Crystals that contain germanium with a prescribed minimum direct gap

Which of the 11 crystals that contain germanium has a minimum direct gap of 1.28 eV, within 0.05 eV, is found by calculating candidates in turn with rVV10 in VASP. Previous calculations provide the volume per atom of all candidates. They are collected in the following table.

| candidate | structure | volume per atom (Å³) |
|---|---|---|
| GeTe | R3m | 29.4 |
| GeSn3O4 | Cm | 17.8 |
| Ge4TeSeS2 | Pm | 25.0 |
| BaMoGeO6 | P312 | 15.0 |
| Ge2SnPbSe4 | Pm | 27.4 |
| Ge4Te2SeS | Pm | 27.1 |
| GeSb2Te4 | R-3m | 32.7 |
| Ge2SeS | Pmc2_1 | 23.7 |
| GeBiSbSe4 | R3m | 27.9 |
| SiGeSn2O8 | I-4m2 | 11.6 |
| GeBiSb3S7 | P3m1 | 24.8 |

Among crystals that contain germanium, a larger volume per atom has mostly gone with a smaller minimum direct gap in earlier results. The search uses this as a guide.

GeSb2Te4 is calculated first and gives 0.28 eV. The last result is too low, so the next candidate has a smaller volume per atom: BaMoGeO6, with 15.0 Å³. It gives 1.55 eV. From the last two results, a straight line places the target near a volume per atom of 18.8 Å³. Nearest among those left: GeSn3O4 (17.8 Å³). Result: 1.65 eV. Contrary to the rule of thumb, GeSn3O4 lies further from the target. Hence the volume per atom does not decide alone, and the search goes on. Since the value exceeds the target, we move to a larger volume per atom and take Ge2SeS, whose volume per atom is 23.7 Å³. The result is 1.25 eV. The result is within the tolerance, so this is the crystal that was looked for.